# Crystals that contain zirconium screened for a target minimum direct gap

A crystal with a minimum direct gap of 5.4 eV (tolerance 0.2 eV) is sought among 13 crystals that contain zirconium. Each candidate is calculated in turn, using r2SCAN+D3(BJ) in the unnamed code. For every candidate the mean atomic mass is known beforehand. It is given below.

| candidate | structure | mean atomic mass (u) |
|---|---|---|
| ZrSeS | C2/m | 67.4 |
| SrZrTeO2 | P4/mmm | 67.7 |
| ZrTiO4 | Pmma | 33.8 |
| LaZr2CuO6 | P4/mmm | 48.1 |
| Zr3SeS5 | R3 | 57.0 |
| Zr3HfO8 | P-4m2 | 48.3 |
| ZrSn2SeS5 | P3m1 | 63.1 |
| ZrSe2 | P4_2/nmc | 83.1 |
| ZrSnS4 | P-3m1 | 56.4 |
| ZrSiO4 | I4_1/amd | 30.6 |
| SrZrAl2O6 | P4/mmm | 32.9 |
| ZrHf4Se8S2 | P3m1 | 100.1 |
| BaCaZr2O6 | Imm2 | 45.6 |

The selection was guided by earlier results for crystals that contain zirconium, according to which those with a higher mean atomic mass mostly have a smaller minimum direct gap. The search begins with SrZrTeO2, which gives 2.3 eV. Too low. Next is ZrSiO4, whose mean atomic mass is lower (30.6 u). Result: 5.5 eV. This matches the target within the tolerance, and the search ends with this crystal.